Calculations with PBE+D3(BJ), performed in the unnamed plane-wave code for one candidate at a time, are used to find which of 12 crystals of space group P2/m has a formation energy of −1.0711 eV/atom to within 0.0500 eV/atom.

The following table gives the known mean atomic mass for every candidate.

| candidate | mean atomic mass (u) |
|---|---|
| TiPtS4 | 62 |
| NbPtTe4 | 133 |
| VPtSe4 | 94 |
| Al2PBrCl2 | 39 |
| ScCuCl4 | 42 |
| HfSnSe2S2 | 87 |
| HfPtSe2S2 | 99 |
| NbSnS4 | 57 |
| PtReS4 | 85 |
| HfPtS4 | 84 |
| CaCdCl4 | 49 |
| ZrPtS4 | 69 |

For crystals of space group P2/m, earlier results indicate that the formation energy is mostly higher where the mean atomic mass is higher. This trend is used to choose the next candidate.

Starting with NbPtTe4, one obtains a formation energy of −0.2421 eV/atom. The value is above the target. A lower mean atomic mass is therefore sought, and PtReS4 (85 u) is calculated next, giving −0.3388 eV/atom. Since the result is too high, the search moves to a lower mean atomic mass. The candidate Al2PBrCl2, whose mean atomic mass is 39 u, gives −1.0745 eV/atom. It is thus the crystal that was sought, and the search ends here.